Here the strain along [11-20] under uniaxial stress is varied until the calculated band gap of GaSe (P-6m2) lies within 0.020 eV of 0.682 eV. All runs use PBE+D3(BJ) in GPAW 26.7.0. No runs can be made between the listed settings, which are -1.2, 0, +1.2 and +2.4 %.

Starting at 0 %, the workflow obtains 0.787 eV. This is too high, and a single run does not show which way the setting should move, so a second run follows at +1.2 %. It gives 0.677 eV.

This result lies within the tolerance around the target of 0.682 eV, so the search stops here after two runs. The runs, when interpolated, put the setting for exactly 0.682 eV at roughly +1.15 %.